The minimum direct gap of TiGeO4 (Pmmm) as a function of strain along [100] under uniaxial stress, with a search for a target value

The question is which strain along [100] under uniaxial stress brings the minimum direct gap of TiGeO4 (Pmmm) to 1.338 eV within 0.010 eV. I calculate this with PBE in CP2K. My calculations cover -2, -1, 0, +1 and +2 % and nothing else.

I start at 0 %, which gives 1.194 eV. The result lies below the target, but the direction is not yet clear from one run, so I try −1 %. That gives 1.263 eV.

A linear estimate gives about −2.1 %. The nearest setting to that is −2 %, where the result is 1.331 eV. That is close enough to 1.338 eV: −2 % gives 1.331 eV. I needed three runs.